### Which of the crystals of space group P4/mmm meets the maximum zone-centre phonon frequency without LO shift target

This search goes through 11 crystals of space group P4/mmm, one at a time, until one shows a maximum zone-centre phonon frequency without LO shift of 271 cm⁻¹ within 8 cm⁻¹. Method: PBEsol in VASP. Earlier calculations give the volume per atom of every candidate:

| candidate | volume per atom (Å³) |
|---|---|
| NaBi | 27.79 |
| Al4CuPt | 16.67 |
| Ga2Ru | 16.57 |
| Sc3AlCu2 | 17.39 |
| Co2IrSi3 | 11.31 |
| NbAg2Rh | 16.05 |
| CdHgS2 | 20.09 |
| Al3Cu2Ir | 13.09 |
| HfWC2 | 11.06 |
| TaVW2 | 15.44 |
| ScAlAs2 | 19.31 |

Earlier results for crystals of space group P4/mmm show that those with a larger volume per atom mostly have a lower maximum zone-centre phonon frequency without LO shift. This guides the choice.

The search begins with Al3Cu2Ir, whose maximum zone-centre phonon frequency without LO shift is 379 cm⁻¹. The value lies above the target. A larger volume per atom is called for, and Ga2Ru, at 16.57 Å³, gives 283 cm⁻¹. A straight line through the last two results puts the target at a volume per atom of about 17.00 Å³. Of those left, Al4CuPt comes nearest (16.67 Å³) and gives 323 cm⁻¹. Al4CuPt breaks the rule of thumb: its result lies further from the target. The volume per atom does not settle everything, and the search continues. Since the value is too high, ScAlAs2 is tried next for its larger volume per atom of 19.31 Å³. It gives 268 cm⁻¹. This is the crystal sought, and the search ends.